## How to screen crystals of three elements for a target minimum direct gap

Using HISS in the unnamed plane-wave code, we will calculate the minimum direct gap of 10 crystals of three elements one by one until we find one at 3.532 eV, allowing a deviation of 0.200 eV.

Before we start, let's look at the volume per atom of each candidate, as found in earlier calculations.

```
candidate  structure  volume per atom (Å³)
MgHfN2          P3m1                  12.3
MgGeAs2        I-42d                  24.3
Sn2Pb3Se5       R-3m                  28.3
GaAgO2          R-3m                  11.8
LaAgO2          R-3m                  19.4
YGaO3           R-3c                  10.8
GaIn3N4        P-43m                  14.0
MgGeSb2        I-42d                  30.9
LaGaO3          R-3c                  11.6
Y2C3N6          C2/m                  12.6
```

What do earlier results for crystals of three elements tell us? Mostly, a larger volume per atom goes together with a smaller minimum direct gap, and we will let this guide the choice. To start, we calculate LaGaO3 and obtain 6.891 eV. Because the result is too high, we choose MgGeAs2, whose volume per atom of 24.3 Å³ is larger. Its result is 2.003 eV. A straight line through the last two results puts the target at a volume per atom of about 20.3 Å³. Among the crystals left, LaAgO2 comes nearest (19.4 Å³), and it gives 4.696 eV. After three runs, it is time to take stock. The rule behind the search, together with the results we have, places the wanted volume per atom between 19.4 Å³ and 24.3 Å³. No candidate that is still untried lies in that range. Of everything computed, LaAgO2 came nearest, at 4.696 eV.